Finding a crystal with a given maximum zone-centre phonon frequency without LO shift among crystals of the CsCl type that contain cobalt

Which of 8 crystals of the CsCl type that contain cobalt has a maximum zone-centre phonon frequency without LO shift of 260.28 cm⁻¹, within 4.00 cm⁻¹? To find out, we calculate the maximum zone-centre phonon frequency without LO shift with PET-OMat-S in UPET for one candidate after another. We already have the volume per atom of every candidate from earlier calculations. These values are:

| candidate | volume per atom (Å³) |
|---|---|
| ZrCo | 16.3 |
| CoPt | 13.6 |
| AlCo | 11.6 |
| CoGe | 12.5 |
| HfCo | 15.7 |
| CoRu | 12.5 |
| ZnCo | 11.9 |
| TiCo | 13.3 |

Earlier results for crystals of the CsCl type that contain cobalt show that those with a larger volume per atom mostly have a lower maximum zone-centre phonon frequency without LO shift. This guides the choice of the next candidate.

1. First we calculate AlCo, which gives 326.09 cm⁻¹.
2. Since the result exceeds the target, the next choice is CoPt, whose volume per atom of 13.6 Å³ is larger. It yields 187.17 cm⁻¹.
3. The value lies below the target. The next candidate, ZnCo, has a smaller volume per atom of 11.9 Å³ and yields 258.56 cm⁻¹.

That matches the target of 260.28 cm⁻¹, so this crystal is the one sought.